Our task is to find, among 11 crystals of space group P2, a crystal whose formation energy equals -3.28 eV/atom within 0.10 eV/atom. Calculations with PBEsol in VASP are carried out for one candidate at a time. We begin from the values of volume per atom found in earlier calculations, which are given for each candidate in the table.

```
candidate   volume per atom (Å³)
HgZnTe2                     27.6
ZnHg5SeS5                   24.9
Zr3HfO8                     12.2
HfTi2GeO8                   11.8
Zn2PBr                      20.8
Si10GeSn5                   24.2
ScTaNbAlO8                  10.8
ZrTiV4Si12                  13.3
HfGe3O8                      9.9
LaScTa2O8                   12.6
LuScNb2O8                   11.9
```

Since earlier results for crystals of space group P2 show that a larger volume per atom mostly accompanies a higher formation energy, we let the volume per atom guide the choice.

1. The first calculation, for Zr3HfO8, yields a formation energy of -3.55 eV/atom.
2. This is too low, so a crystal with a larger volume per atom is taken next: ZrTiV4Si12, with a volume per atom of 13.3 Å³. It gives -0.58 eV/atom.
3. The last two results suggest, on a straight line, a volume per atom of about 12.3 Å³. We therefore calculate LaScTa2O8, whose volume per atom of 12.6 Å³ is the closest remaining, and obtain -3.26 eV/atom.

This meets the requirement, and the search is complete after three runs.